**In search of the right biaxial strain in the (0001) plane: the density of HfTi2CN2 (P3m1)**

My question here is simple: what biaxial strain in the (0001) plane brings the density of HfTi2CN2 (P3m1) to 8.198 g/cm³, give or take 0.020 g/cm³? To find out, I ran PBEsol calculations in VASP. Only the following settings could be computed: -1.2, 0, +1.2 and +2.4 %.

The first calculation, at 0 %, comes out at 8.476 g/cm³. So far the value was too high. It is well established that stretching a crystal usually lowers its density, so the next setting to try was +2.4 %, and it gave 8.205 g/cm³. This falls within the tolerance, and I stopped there.